The task: find the biaxial strain in the (0001) plane at which LiAsO3 (R-3) has a band gap of 5.01 eV, within 0.04 eV. We use HSE06@PBE in GPAW for each run. We did not relax the structures with the same method. That step was done with PBEsol. The calculations can be done at -1.6, -0.8, 0, +0.8 and +1.6 %. No other settings are available.

At 0 %, the first run gives 5.47 eV.

Too high. We do not yet know which way the setting should move. A second run at +0.8 % gives 5.25 eV.

A straight line through the last two runs reaches the target at about +1.67 %. The nearest available setting is +1.6 %. It gives 5.03 eV.

That is within the tolerance, so the search stops here.